**Minimum direct gap across crystals of three elements and the search for a target value**

Which of these 8 crystals of three elements has a minimum direct gap of 1.322 eV, within 0.030 eV? To find out, I calculate the minimum direct gap for one candidate at a time with N12 in VASP. From earlier calculations, the mean nearest-neighbour distance of each candidate is already known. Here they are:

```
candidate  structure  mean nearest-neighbour distance (Å)
BaMg2Sb2       P-3m1                                 2.98
BaMg2P2        P-3m1                                 2.71
SrSnO3        I4/mcm                                 2.15
BaMg2As2       P-3m1                                 2.80
SrTiO3        I4/mcm                                 2.08
MgHfO3           R3c                                 2.01
BaMg2N2        P-3m1                                 2.31
Cd2SeS         I-42d                                 2.56
```

The choice was guided by earlier results for crystals of three elements, where those with a larger mean nearest-neighbour distance mostly had a smaller minimum direct gap. The first calculation, for BaMg2P2, gave 1.771 eV. Since the result is above the target, I moved to a larger mean nearest-neighbour distance and took BaMg2As2 (2.80 Å), which gave 1.316 eV. Since that is close enough to 1.322 eV, this crystal is the one the search was meant to find, and the search ends after two runs.